**BiSbTeSe2 (R3m): setting the band gap by biaxial strain in the (0001) plane**

For BiSbTeSe2 (R3m), the band gap depends on biaxial strain in the (0001) plane. Which value gives 0.40 eV, within 0.01 eV? PBE+D3(BJ) calculations in VASP 6.6.1 decide. The choice of settings is fixed. Calculations can be done at -1.5, -0.75, 0, +0.75 and +1.5 %, and at no other values.

First try: 0 %. This gives 0.35 eV. The result is too low. One run says nothing about direction. So +0.75 % is tried. The result is 0.33 eV. Next comes a linear estimate. The last two runs point to about -1.88 %. At -1.5 %, the closest setting, the result is 0.40 eV. That is close enough to 0.40 eV. The search stops after three runs.

All runs so far appear in the next table. They are given in the order in which they were made.

| strain (%) | band gap (eV) |
|---|---|
| 0 | 0.35 |
| 0.75 | 0.33 |
| -1.5 | 0.40 |